Which of the crystals of space group Pm-3m has the wanted volume per atom

Which of 15 crystals of space group Pm-3m has a volume per atom of 37.99 Å³, within 0.80 Å³? We calculate the volume per atom one candidate at a time with PBEsol in GPAW.

We already have the mean atomic mass for each crystal, listed below.

\begin{tabular}{lr}
\hline
candidate & mean atomic mass (u) \\
\hline
Li4ZnGa3Ag8 & 72.83 \\
Sc3CdC & 51.86 \\
Ba3SnO & 109.34 \\
Hg4Se3S & 133.92 \\
Hf3VC4 & 79.31 \\
CaSn3Te4 & 113.33 \\
Sr3SbN & 79.73 \\
Sr3SbAs & 91.91 \\
Zr3HfN4 & 63.52 \\
Ca3PN & 33.04 \\
CeB6 & 29.28 \\
Zn3SbN & 66.38 \\
Li3TaTe4 & 89.02 \\
CaCd3O4 & 55.16 \\
Ge4TeS3 & 64.29 \\
\hline
\end{tabular}

We use a trend from earlier results for crystals of space group Pm-3m: where the mean atomic mass is higher, the volume per atom is mostly larger.

1. The first candidate is Ca3PN. Its volume per atom comes out as 20.40 Å³.
2. The value is below the target. We move to a higher mean atomic mass and try Sr3SbAs (91.91 u), which gives 38.32 Å³.

This crystal is the one we were looking for.